**Matching a target volume per atom within a set of crystals that contain thallium**

Out of 15 crystals that contain thallium, which one has a volume per atom of 22.405 Å³, to within 0.800 Å³? I calculated the candidates one by one with PET-OMat-S in UPET 0.3.1. For each candidate, the known mean atomic mass is given in the following table.

```
candidate,mean atomic mass (u)
Li2InTl (F-43m),83.3
Rb2GaTlCl6 (P4/mmm),65.8
TlMo3N (Pm-3m),101.2
CsTlBr3 (Fm-3m),115.4
La2AlTlO6 (P4/mmm),60.5
Tl4Pt (Im-3m),202.5
TlFe2 (Cmmm),105.4
TlPb (R-3m),205.8
InTlCu2Se2S2 (C2),83.5
AlTlAg2S4 (I-4),71.9
InTlAsCl (Fmmm),107.4
In2Tl2IBr2Cl (P4mm),120.1
Sc3TlB (Pm-3m),70.0
Hf4TlSn2 (Cmmm),165.1
Na2InTl (F-43m),91.3
```

To choose the next candidate, it helps that for crystals that contain thallium a higher mean atomic mass has mostly gone with a larger volume per atom in earlier results.

1. For the first calculation I took TlPb. The result is 31.554 Å³.
2. This is too high. Going to a lower mean atomic mass leads to In2Tl2IBr2Cl, at 120.1 u, which gives 35.294 Å³.
3. The rule of thumb fails for In2Tl2IBr2Cl, whose result is further off. The mean atomic mass is only part of the picture, so the search continues. Since the result is too high, I moved to a crystal with a lower mean atomic mass, namely La2AlTlO6 (60.5 u), which gives 13.535 Å³.
4. From a straight line through the two most recent results, the target should sit at a mean atomic mass of about 84.8 u. The best match left is InTlCu2Se2S2 at 83.5 u, giving 24.099 Å³.
5. A straight line through the last two results puts the target at a mean atomic mass of about 79.8 u. Of the remaining candidates, Li2InTl is closest, at 83.3 u, and it gives 22.084 Å³.

That is within tolerance, so this crystal is the answer to the search.